Among 10 crystals of space group Pm, the aim is one with a volume per atom of 24.95 Å³, within 0.80 Å³. Candidates are calculated one after another with PET-MAD-S 1.6+D3(BJ) in UPET. The table gives the known mean atomic mass of each candidate.

```
candidate     mean atomic mass (u)
Sb4SeS3I4                    97.48
Y4AlGa3N8                    43.99
WSeS                         98.29
Bi3SbTe6                    151.43
Mg3Cd5Te8                   103.49
TaSbO5                       54.67
YAlGa3In3N8                  48.85
Ba5Sr3Zn4S12                 66.49
K2TaNbO6                     44.80
Bi2SbAsTe5Se                133.16
```

Earlier results for crystals of space group Pm show that those with a higher mean atomic mass mostly have a larger volume per atom. I used this to choose the candidates.

K2TaNbO6 comes first. The calculation gives 12.79 Å³. Since the value is too low, the next choice is Sb4SeS3I4, whose mean atomic mass is higher at 97.48 u. The result is 30.49 Å³. Since the value is too high, the next choice is Ba5Sr3Zn4S12, whose mean atomic mass is lower at 66.49 u. The result is 25.12 Å³. So this crystal is the one that was wanted, and no further candidates need to be checked.